# Screening crystals of three elements by band gap

Which of 11 crystals of three elements has a band gap of 2.4 eV, within 0.1 eV? I calculate the band gap with WC in FLEUR, one candidate at a time. The geometries were fixed in advance by a relaxation with PBEsol, and these calculations used them as they were.

The table below gives the mean atomic mass of each candidate, which is known in advance.

```
candidate	structure	mean atomic mass (u)
Ti3Al2W3	R32	93.6
CsICl2	R-3m	82.7
Gd2SeO2	I4/mmm	85.1
CaZrO3	cubic perovskite	35.9
CaBe2As2	P-3m1	41.6
AlInO3	R32	38.0
LuCo3B2	P6/mmm	62.2
CdGeP2	I-42d	61.7
GaAl3N4	Pm	25.8
FeCo8Ni	P3m1	58.6
Li3GdAg4	Im-3m	76.2
```

Within crystals of three elements, the earlier data show that a higher mean atomic mass usually means a smaller band gap. This guides which crystal I look at next.

My first calculation is for Li3GdAg4, and it gives 0.0 eV.

To bring the value up, I go to a crystal with a lower mean atomic mass: CaZrO3 (35.9 u). It gives 3.3 eV.

From the last two results, a straight line suggests a mean atomic mass near 46.9 u. I take CaBe2As2, the nearest of those left at 41.6 u, and obtain 0.6 eV.

A straight line through the last two results puts the target at a mean atomic mass of about 37.8 u. Of the crystals left, AlInO3 comes nearest, with 38.0 u, and it gives 2.5 eV.

So this is the crystal the search was after, and I stop here.